For ZrSnTeSe3 (single layer), the biaxial strain in its plane is varied until the film height comes to 3.52 Å within 0.01 Å. Method: PBEsol, program: the unnamed code. The available settings are limited to -1.5, 0, +1.5 and +3 %.

At 0 %, 3.48 Å is obtained. Too low, but one run does not show which way to go. At +3 %, 3.40 Å is obtained.

The linear estimate is about −1.5 %. Nearest setting: −1.5 %. Result: 3.52 Å. This falls within the tolerance, so no further settings were tried.